Goal: a mean nearest-neighbour distance of 2.24 Å, within 0.04 Å, among 13 crystals of space group C2/m. Method SCAN, program VASP, one crystal per run. Candidates with their known mean atomic mass:

\begin{tabular}{lr}
\hline
candidate & mean atomic mass (u) \\
\hline
Nb2Mo3 & 94.73 \\
Sr2SO5 & 35.91 \\
Ca2TaBiO6 & 56.61 \\
LiCrO2 & 22.73 \\
ZrHf5N6 & 88.98 \\
TaWSiC & 101.22 \\
Ba2TaBiO6 & 76.06 \\
Al13Os4 & 65.39 \\
Sn2Pb3S5 & 101.93 \\
Sn2Pb3Se5 & 125.39 \\
Ta2Mo3 & 129.95 \\
Sr2TaBiO6 & 66.12 \\
Pb2SO5 & 65.81 \\
\hline
\end{tabular}

Among crystals of space group C2/m, those with a higher mean atomic mass have mostly had a larger mean nearest-neighbour distance in earlier results, so the search uses mean atomic mass as a guide.

Start with Ba2TaBiO6: 2.17 Å. To bring the result up, ZrHf5N6 is calculated next, with a higher mean atomic mass of 88.98 u. It gives 2.24 Å. This is the crystal sought. Search closed.